Among 8 crystals that contain gallium, we are looking for a transverse speed of sound of 2.121 km/s, within 0.040 km/s, calculating one candidate after another with SevenNet-0 in SevenNet 0.13.0.

For guidance we have the mean atomic mass of all candidates, as follows:

\begin{tabular}{lr}
\hline
candidate & mean atomic mass (u) \\
\hline
GaIn4Sb2As3 (Cm) & 99.73 \\
AlGaInP3 (P3m1) & 50.74 \\
ScGaIn4N6 (P3m1) & 54.83 \\
Ga3SbAs2 (P3m1) & 80.13 \\
BaAlGaH2O3 (P-62c) & 35.51 \\
GaSb (zinc blende) & 95.74 \\
Zr3Ga2Cu4 (P-62m) & 74.14 \\
BaGa4Sn (P3m1) & 89.16 \\
\hline
\end{tabular}

We lean on earlier results for crystals that contain gallium, in which a higher mean atomic mass mostly goes together with a lower transverse speed of sound.

First up is GaSb, with a transverse speed of sound of 1.747 km/s. That is too low, so we moved to a crystal with a lower mean atomic mass: Ga3SbAs2, at 80.13 u. It gives 1.899 km/s. A straight line through the last two results puts the target at a mean atomic mass of about 57.33 u. Of the candidates left, ScGaIn4N6 comes closest, with 54.83 u, and it gives 2.834 km/s. Drawing a straight line through the two latest results, the target should sit at a mean atomic mass of roughly 74.12 u. Among those left, Zr3Ga2Cu4 is nearest at 74.14 u. Its result is 2.138 km/s. This is the one we were looking for, found after four runs.